The aim here is to find the pressure at which CrReS6 (P4/m) has a mean nearest-neighbour distance of 2.1792 Å, give or take 0.0050 Å, using calculations with PBE in CP2K. Any answer has to come from a short list, since runs are available at 0, 5, 10 and 20 GPa and nowhere in between.

The first run, at 10 GPa, gives 2.1247 Å. So far the value is too low. Since pressure usually brings the atoms closer together, the next setting to try is 5 GPa, which gives 2.1501 Å.

A linear estimate from the last two runs points to roughly −0.7 GPa, so the next run is at 0 GPa, the nearest available, giving 2.1805 Å. This falls within the tolerance of the target, and the search ends after three runs.